Among 9 crystals of space group Cm, we want the one that reaches a minimum direct gap of 0.38 eV, within 0.03 eV. We compute the minimum direct gap with PBE+rVV10L in VASP 6.6.1, one crystal after another. The geometry comes from another method: we relax each crystal structure with PBE+D3(BJ) before computing anything else.

Here is the mean atomic mass for all the candidates, known before we begin:

```
candidate,mean atomic mass (u)
BiSbS3,85
SnSeS,77
WMo2S6,63
YBi2SbS6,82
GaInSe2,86
Hf2Se3S,104
WMoSe2S2,84
VInN2Cl2,44
Sc2Bi2Te3Se3,113
```

If we look at earlier results for crystals of space group Cm, a higher mean atomic mass mostly comes with a smaller minimum direct gap. We choose the next candidate with that in mind. Our first calculation, for WMoSe2S2, gives a minimum direct gap of 1.06 eV. The result is above the target, so we go for a higher mean atomic mass. With Hf2Se3S, at 104 u, we get 0.40 eV. That is the one we want, so we stop the search after two runs.